# Control of the maximum zone-centre phonon frequency without LO shift of La4Y2O9 (R3) by way of the biaxial strain in the (0001) plane

For La4Y2O9 (R3), the maximum zone-centre phonon frequency without LO shift is to be brought to 513.49 cm⁻¹, within 1.00 cm⁻¹, by varying the biaxial strain in the (0001) plane. Calculations with MACE-MPA-0 in MACE 0.3.16 supply the values. Results can be obtained at -1, -0.5, 0, +0.5 and +1 %, but not at intermediate settings.

The first run, at 0 %, gives 505.47 cm⁻¹. Since the value is too low and one run cannot indicate the direction, −1 % is tried next and gives 516.93 cm⁻¹.

A linear estimate from the last two results puts the target near −0.70 %. The closest setting available, −0.5 %, gives 511.09 cm⁻¹. The target of 513.49 cm⁻¹ falls between the results of the neighbouring settings −1 % and −0.5 %. Both results lie outside the tolerance, so no setting is found. Of the two, −0.5 % comes closest, with 511.09 cm⁻¹. Interpolating linearly gives about −0.71 %.